We looked for a crystal among 9 crystals that contain selenium whose effective hole mass is 0.460 mₑ, within 0.020 mₑ, calculating one candidate at a time using LDA in Quantum ESPRESSO 7.5. Be aware that the structures were not relaxed with the same method. The relaxation was done earlier with PBE.

Below, each candidate is listed with its band gap as found in earlier calculations.

| candidate | structure | band gap (eV) |
|---|---|---|
| Zn4TeSe3 | P-43m | 0.705 |
| ZnCdSeS | Pmm2 | 0.606 |
| CaHgGeSe3 | P-6 | 0.620 |
| Li4SeS | R-3m | 2.822 |
| Pb2SeS | Pmm2 | 0.352 |
| TaBiSe4 | I4_1/a | 0.439 |
| TaCu3SeS3 | R3m | 1.750 |
| Ge5Te3SeS | Cm | 0.534 |
| ZnPbTeSe | R3m | 0.798 |

For crystals that contain selenium, previous calculations suggest a simple rule: where the band gap is larger, the effective hole mass is mostly larger. The next candidate is picked accordingly.

Starting with TaCu3SeS3, the calculated effective hole mass is 0.736 mₑ. The result lies above the target. We therefore moved to a smaller band gap and tried ZnPbTeSe (0.798 eV), which gives 0.549 mₑ. Since the value is too high, the next candidate should have a smaller band gap. That is TaBiSe4, at 0.439 eV, and it yields 0.472 mₑ. That settles it. This crystal is the one looked for, after three runs in total.